Target elastic constant C13: 20 GPa, within 1 GPa. Candidates: 8 crystals with the wurtzite structure. Calculated one by one, r2SCAN, GPAW. The table lists the formation energy for each candidate. These values come from earlier calculations.

| candidate | formation energy (eV/atom) |
|---|---|
| BP | -0.466 |
| CdSe | -0.756 |
| InSb | -0.243 |
| CdTe | -0.562 |
| AlP | -0.750 |
| AlAs | -0.630 |
| AlSb | -0.272 |
| ZnS | -1.007 |

Earlier results on crystals with the wurtzite structure: as the formation energy rises, the elastic constant C13 mostly falls. A higher formation energy usually means a lower elastic constant C13. This guides which candidate to try. Began with AlP, which gives 44 GPa. Too high. Next comes AlSb, whose formation energy is higher at -0.272 eV/atom. Its result is 26 GPa. Over target, so higher formation energy next. Candidate InSb, formation energy -0.243 eV/atom. Result: 20 GPa. This is the one. We stop here.